GPAW 26.7.0 calculations with HSE06@PBE guide the search. The target is a minimum direct gap of 4.196 eV for AlInO3 (P6_3/mmc), within 0.020 eV. We vary the pressure. The geometries are those relaxed with PBE, not with the method used for the values. Our data set gives results at 0, 3, 6 and 9 GPa only.

At 0 GPa the calculation gives 4.067 eV. With the first run placed at the extreme end of the range and its result too low, the search could only move in one direction. 3 GPa was therefore tried next, giving 4.204 eV. That is close enough to 4.196 eV, and we stop here after two runs. We interpolate between the runs. Exactly 4.196 eV comes at about 2.82 GPa.